**Finding the strain along [0001] under uniaxial stress at which RbLaS2 (R-3m) reaches a target uniaxial stress**

At what strain along [0001] under uniaxial stress does RbLaS2 (R-3m) reach a uniaxial stress of 0.44 GPa, within 0.08 GPa? Calculations with MACE-MPA-0+D3(BJ) in MACE can answer that, as follows. Runs can be set up at -1.6, -0.8, +0.8 and +1.6 %, but not at any setting other than these.

A first run at -1.6 % comes out at -0.80 GPa. Here it helps to recall that more stretching needs more tensile stress. The value is currently too low, so the next run uses -0.8 % and gives -0.41 GPa. The linear estimate from the last two runs is about +0.94 %. The nearest setting I can use is +0.8 %, and it gives 0.42 GPa. That is within tolerance of the target, so the search stops here.